Which of 8 crystals of the CsCl type that contain manganese has a Fermi velocity of 2.87 ×10⁵ m/s, within 0.10 ×10⁵ m/s? We calculate the Fermi velocity for one candidate at a time with PBE in Elk. The crystal structures come from a prior relaxation with PBEsol.

Below, each candidate appears with its known mean atomic mass.

```
candidate  mean atomic mass (u)
MnZn                      60.16
MnMo                      75.44
CaMn                      47.51
VMn                       52.94
MnPd                      80.68
MnNi                      56.82
MnAu                     125.95
GdMn                     106.09
```

The search draws on earlier results for crystals of the CsCl type that contain manganese, which show that a higher mean atomic mass mostly comes with a higher Fermi velocity. First, we calculate MnPd and obtain 5.94 ×10⁵ m/s. To bring the result down toward the target, we choose a lower mean atomic mass: CaMn with 47.51 u, giving 2.88 ×10⁵ m/s. This crystal matches the target of 2.87 ×10⁵ m/s, so no further candidate is needed.